Selecting one of the crystals of three elements by its mean nearest-neighbour distance

Among 11 crystals of three elements, one is sought whose mean nearest-neighbour distance lies within 0.030 Å of 2.531 Å. Each candidate is calculated in turn with PBEsol in SIESTA.

The candidates with their known mean atomic mass are as follows.

| candidate | mean atomic mass (u) |
|---|---|
| Ti3CN2 (P-3m1) | 30.6 |
| NbMo2Si6 (C222) | 50.4 |
| TaVRu2 (P4/mmm) | 108.5 |
| Ni4Bi3Sb (P-6m2) | 122.9 |
| BeGeBi2 (R3m) | 124.9 |
| TaHgS2 (R-3m) | 111.4 |
| ScB4As5 (R3m) | 46.3 |
| Ti4FeS8 (C2/m) | 38.8 |
| Si3GeC2 (Imm2) | 30.2 |
| CaCdPb (P-62m) | 119.9 |
| SiSe2O6 (P2_1/c) | 31.3 |

The choice is guided by earlier results for crystals of three elements: in most of them, a higher mean atomic mass is accompanied by a larger mean nearest-neighbour distance. The calculation of ScB4As5, as first candidate, yields 2.138 Å. The result falls short of the target. The next candidate therefore has a higher mean atomic mass: TaVRu2 (108.5 u), which gives 2.603 Å. Too high. Moving to a lower mean atomic mass, the search takes NbMo2Si6, whose mean atomic mass is 50.4 u, and obtains 2.544 Å. This crystal meets the target of 2.531 Å, which concludes the search after three runs.